# Finding the biaxial strain in the (001) plane that gives Y6ScInN8 (C2/m) a target mean nearest-neighbour distance

Calculations with PBEsol, done in VASP 6.6.1, are used to find the biaxial strain in the (001) plane at which the mean nearest-neighbour distance of Y6ScInN8 (C2/m) comes to 2.3543 Å, within a tolerance of 0.0010 Å. For reference, the available settings are -1, 0, +1 and +2 %, and no others.

The search starts at 0 %, with a result of 2.3669 Å.

A value that is too high calls for a change of setting, and stretching a crystal usually moves its atoms apart. The next choice is −1 %, with a result of 2.3545 Å. That is close enough to the target of 2.3543 Å, and the search stops here.